The question was at which share of Rh replaced by Cu the lattice parameter a of Rh (fcc) reached 3.64 Å, within 0.01 Å. We answered it with PBEsol calculations in VASP. The available settings were 0, 25, 50, 75 and 100 %. No others could be used.

The search began at 0 %, which gave 3.78 Å. The first run sat at the edge of the available settings, and its value came out too high. That left one side to search. 50 % came next and gave 3.70 Å. Still short of the target, but in the right direction. We continued to 75 %, which gave 3.63 Å. This lay within the tolerance of the target, so we stopped. By interpolation, exactly 3.64 Å corresponded to about 71.4 %.